Our question is at what biaxial strain in the (0001) plane the volume per atom of In6Sb5N (P31m) reaches 29.8 Å³, allowing a tolerance of 0.1 Å³. To answer it, we run calculations with PBEsol in VASP 6.6.1. Only -3.6, -2.4, -1.2 and 0 % are available as settings for the runs, and any answer must be chosen from among them.

At 0 %, the starting point of the search, the result is 30.4 Å³. With a value that is too high, we can use what physics tells us to pick the next setting. In this case stretching a crystal usually gives it more volume, which points toward −2.4 %, and that setting gives 29.3 Å³. A linear estimate from the last two runs points to roughly −1.3 %. The nearest setting we can use is −1.2 %, which gives 29.8 Å³. The result lies within the tolerance, which means the search is finished. Reaching 29.8 Å³ took three runs.

The table below lists every run described above, in the order in which we carried them out.

| strain (%) | volume per atom (Å³) |
|---|---|
| 0 | 30.4 |
| −2.4 | 29.3 |
| −1.2 | 29.8 |